Which biaxial strain in the (111) plane gives K3BiO3 (P2_13) the wanted volume per atom

To find the biaxial strain in the (111) plane at which K3BiO3 (P2_13) has a volume per atom of 20.57 Å³ (within 0.03 Å³), I ran PBEsol calculations in GPAW. The set of possible settings is fixed: -2.25, -1.5, -0.75 and 0 %.

Starting at 0 %, the result is 20.76 Å³.
So far the value is too high. The next setting follows from the fact that stretching a crystal usually gives it more volume, which points to -1.5 %. Its result is 20.40 Å³.
A straight line through the last two runs reaches the target at about -0.79 %. The nearest available setting is -0.75 %, which gives 20.58 Å³.
That meets the target within the tolerance, and the search ends there.